# The band gap of films that contain nitrogen: a search for a given value

This search aimed to find, among 10 films that contain nitrogen, one whose band gap came within 0.08 eV of 2.15 eV. Each candidate was calculated in turn with HSE06 using the unnamed code. The mean nearest-neighbour distance of each candidate was already known from earlier calculations and is listed below.

```
candidate       crystal structure    film  mean nearest-neighbour distance (Å)
ZnCN2(110)                  I-42d  15.5 Å                               1.4015
CdGeN2(010)                Pna2_1  10.3 Å                               1.9154
ZrZnN2(11-20)                P3m1   8.2 Å                               1.9695
GeN2(001)                    Pa-3   7.0 Å                               1.6094
ZnAlNO(100)                Pca2_1   5.5 Å                               1.7826
CdSiN2(010)                Pna2_1   6.7 Å                               1.8092
Mg3N2(10-10)             P6_3/mmc  12.0 Å                               2.0443
Hf2CN4(11-20)               P-3m1   8.8 Å                               1.6976
TaZn2N3(100)               Cmc2_1   4.9 Å                               1.9167
MgZn2N2(10-11)              P-3m1  10.2 Å                               2.0515
```

For films that contain nitrogen, a larger mean nearest-neighbour distance had mostly coincided with a smaller band gap in earlier results, so candidates were selected with this in mind.

The first candidate was Mg3N2(10-10), whose band gap came out as 1.26 eV. As the result lay below the target, CdSiN2(010) was taken next for its smaller mean nearest-neighbour distance of 1.8092 Å, and it gave 2.59 eV. A straight line through the last two results gave about 1.8870 Å for the mean nearest-neighbour distance at the target. The candidate left closest to this was CdGeN2(010), at 1.9154 Å, and it gave 2.15 eV. The search therefore ended with this crystal, which came within the tolerance of the target.